Search over biaxial strain in the (11-20) plane for a target minimum direct gap in Mg2SeS (R-3m)

Using PBEsol in VASP 6.6.1, the biaxial strain in the (11-20) plane is varied until the minimum direct gap of Mg2SeS (R-3m) lies within 0.02 eV of 2.49 eV. Runs are possible at -2.4, -1.2, 0, +1.2 and +2.4 % only, so the answer has to be one of these settings.

With the setting at 0 %, the first result is 2.70 eV.

Since the value is above the target and a single run gives no direction, a second run follows at +2.4 %, giving 2.28 eV.

The last two runs, joined by a straight line, point to about +1.2 %. The run is made at +1.2 %, the nearest available setting, with a result of 2.49 eV.

That result lies close enough to 2.49 eV, so no further run is needed.

In the table below, the runs described so far are listed in the order in which they were carried out.

```
strain (%)  minimum direct gap (eV)
0                              2.70
2.4                            2.28
1.2                            2.49
```